Zn3P2 (Pn-3m): setting the density by pressure

For Zn3P2 (Pn-3m), runs with PBE in GPAW search for the pressure that brings the density to 5.23 g/cm³, within 0.03 g/cm³. Runs are possible only at 0, 4, 8 and 12 GPa.

Starting at 0 GPa yields 4.62 g/cm³.

So far the result is too low. Because pressure raises the density, the search turns to 4 GPa. The run there gives 4.85 g/cm³.

From the last two results, a straight line suggests roughly 10.6 GPa. The nearest choice is 12 GPa, which gives 5.23 g/cm³.

This falls within the tolerance, so the search for 5.23 g/cm³ ends with three runs.